# Selecting from crystals that contain magnesium by volume per atom

The aim is to find, among 13 crystals that contain magnesium, a crystal whose volume per atom is 18.7 Å³ to within 0.8 Å³. Candidates are calculated one after another using PBEsol in VASP.

For all candidates, the mean atomic mass is available in advance, as follows.

```
candidate,mean atomic mass (u)
MgSi (Pnma),26
Mg2BeS3 (P-6m2),26
MgGeSb2 (P-4m2),85
MgPbO2 (I-42d),66
NaMgF3 (cubic perovskite),21
Mg2SbCl (R-3m),51
MgPbS3 (cubic perovskite),66
Mg2BiAs2 (Immm),81
MgTi2 (P-62m),40
MgAl2C2 (P-3m1),20
MgO (NiAs type),20
KMgI3 (cubic perovskite),89
CaMg (CsCl type),32
```

In earlier results for crystals that contain magnesium, the mean atomic mass and the volume per atom mostly rise together, so that a higher mean atomic mass tends to accompany a larger volume per atom. This informs the choice of candidate.

The search starts with MgPbS3, and the result is 26.3 Å³.

The result is too high, so a crystal with a lower mean atomic mass is taken next: MgTi2, with a mean atomic mass of 40 u. It gives 18.0 Å³.

Since the value is sufficiently close to the target of 18.7 Å³, this is the crystal that was being looked for. The search required two runs.